# Biaxial strain in the (100) plane and the in-plane stress of Pt4SiGe3 (Pm)

The biaxial strain in the (100) plane is sought at which the in-plane stress of Pt4SiGe3 (Pm) comes to −2.124 GPa, to within 0.400 GPa. Runs use PBEsol with GPAW 26.7.0. The answer is limited to the computed settings, which are -2, -1, +1 and +2 %.

First run: +2 %, giving 3.986 GPa. So far the value is too high. It is known that more stretching needs more tensile stress. Accordingly −1 % is tried next and yields −2.280 GPa.

The run at −1 % gives −2.280 GPa, which meets the target of −2.124 GPa. Exactly −2.124 GPa would lie at about −0.93 %, interpolated between the runs.